**Hf2Si3C5 (P3m1): reaching a target maximum zone-centre phonon frequency without LO shift by varying the biaxial strain in the (11-20) plane**

For Hf2Si3C5 (P3m1), the task is to find the biaxial strain in the (11-20) plane at which the maximum zone-centre phonon frequency without LO shift comes to 859 cm⁻¹, give or take 3 cm⁻¹. The runs were done with PBEsol in VASP. Keep in mind that we can only run the calculations at 0, +1, +2 and +3 %, so the answer has to be one of those settings.

I started at 0 %, which gives 877 cm⁻¹. Starting at an extreme setting has a useful consequence here: the value was too high, so every remaining candidate lies on the same side. The next run used +2 % and returned 836 cm⁻¹. The last two points, joined by a straight line, hit the target at about +0.9 %. The nearest setting to that is +1 %, which comes out at 857 cm⁻¹. This is close enough to the target of 859 cm⁻¹, and the search ends after three runs.